This study searches for the biaxial strain in the (001) plane that brings the density of states near the Fermi level of Mn3Co3Pt2 (P4mm) to 1.429 states/eV per atom, to within 0.010 states/eV per atom, using LDA calculations in SIESTA. Before these calculations, all structures were relaxed with PBE. Only the settings -2, -1, 0, +1 and +2 % were available for the runs.

The search begins at 0 %, with a result of 1.183 states/eV per atom. The first value lies below the target, but with only one point the direction is unclear. A second run at +2 % gives 1.136 states/eV per atom.

The direction of the last step was wrong. Going to -1 %, on the other side, gives 1.258 states/eV per atom. Moving on in the same direction, the next run at -2 % yields 1.429 states/eV per atom, as the previous step was not large enough. The result lies within the tolerance, and the search is complete after four runs.